## Target lattice parameter a within crystals of space group P-31c

Target: a lattice parameter a of 6.680 Å, within 0.060 Å, among 14 crystals of space group P-31c. Calculations run one candidate at a time, with PBE in VASP. The mean atomic mass is already known for every candidate and is listed below.

| candidate | mean atomic mass (u) |
|---|---|
| Cu5HgSbO6 | 56.6 |
| CaLiAlF6 | 20.9 |
| CrNiP8 | 35.8 |
| CrNiAs6P2 | 62.2 |
| Li2MnF6 | 20.3 |
| CoWAs8 | 84.2 |
| Ag5HgSbO6 | 73.7 |
| NiWP8 | 49.0 |
| FeWP8 | 48.7 |
| MnCoAs6P2 | 62.5 |
| LiMgAlF6 | 19.1 |
| CaLiGaF6 | 25.6 |
| SrLiAlF6 | 26.2 |
| BaLiGaF6 | 36.4 |

For crystals of space group P-31c, earlier calculations found a larger lattice parameter a mostly where the mean atomic mass is higher. The next candidate is picked on that basis.

The first candidate is CaLiAlF6. Its lattice parameter a comes out as 5.072 Å. Since the value is too low, Ag5HgSbO6 is tried next for its higher mean atomic mass of 73.7 u. It gives 6.022 Å. To raise the result, the next crystal has a higher mean atomic mass: CoWAs8, at 84.2 u. Its calculation gives 6.655 Å. The search ends here, with this crystal as the answer.